Searching among crystals of space group I-42d for a given elastic constant C11

Which of 13 crystals of space group I-42d reaches an elastic constant C11 of 39.75 GPa, within 8.00 GPa? To answer this, the elastic constant C11 is calculated with MACE-MPA-0 in MACE, one candidate after another.

The mean nearest-neighbour distance of each candidate, known from earlier calculations, is listed in the following table.

```
candidate,mean nearest-neighbour distance (Å)
MgCdSe2,2.6235
AgGaS2,2.3818
TiCdN2,2.0222
MgCdTe2,2.8360
B2TeC,1.8718
SnS2,2.4275
GeS2,2.2525
SiO2,1.6251
BePbN2,1.8985
ScAgS2,2.4921
In2AsP,2.6077
CdGeN2,1.9871
AlAgS2,2.3554
```

The choice of candidates is guided by earlier results for crystals of space group I-42d, in which the elastic constant C11 is mostly lower where the mean nearest-neighbour distance is larger.

The search opens with AgGaS2, for which the elastic constant C11 comes to 72.75 GPa. Because the value exceeds the target, ScAgS2 is tried next, since its mean nearest-neighbour distance of 2.4921 Å is larger. It returns 52.27 GPa. The last two results, joined by a straight line, point to a mean nearest-neighbour distance of about 2.5595 Å. The search therefore continues with In2AsP, whose mean nearest-neighbour distance of 2.6077 Å is the closest among those left, and obtains 81.92 GPa. Contrary to what the rule of thumb suggests, the value for In2AsP lies further from the target, and the mean nearest-neighbour distance clearly does not account for everything. The search proceeds nonetheless. With the value too high, the next choice is MgCdTe2, which has a larger mean nearest-neighbour distance of 2.8360 Å and gives 42.14 GPa. The search therefore ends with this crystal, which matches the target of 39.75 GPa after four runs.